The aim of this numerical experiment is to find the biaxial strain in the (0001) plane at which the volume per atom of Zn2AlInO5 (P6_3/mmc) reaches 11.86 Å³, within 0.02 Å³, using MACE-MPA-0 calculations in MACE 0.3.16. The setup permits computations at -1, 0, +1 and +2 %, and no further settings are included in the series.

A first calculation at +2 % gives a value of 12.14 Å³. As the current result is too high and stretching a crystal usually gives it more volume, the search continues on the side this indicates, with +1 %. That run gives 12.01 Å³. A linear estimate based on the two latest runs puts the target near -0.2 %. Running at 0 %, the nearest available setting, we obtain 11.87 Å³. With this value inside the tolerance, the search is complete after three runs.